# Finding the pressure that gives CsGeI2Br (Pmmm) a target minimum direct gap

Using VASP at the HSEsol level, we searched for the pressure giving CsGeI2Br (Pmmm) a minimum direct gap of 2.378 eV, within 0.010 eV. The crystal structures had been relaxed beforehand with PBE. We can carry out calculations at 0, 0.5, 1 and 2 GPa, and at no other settings.

We started at 0 GPa, which gives 2.397 eV. Starting from an extreme setting gave a value above the target. That leaves only the settings on one side, and 0.5 GPa comes next, at 2.343 eV. The search ends without a match. The results for 0 GPa and 0.5 GPa, which are neighbours, bracket 2.378 eV, yet both fall outside the tolerance. 0 GPa comes closest with 2.397 eV. Linear interpolation puts the target at about 0.18 GPa.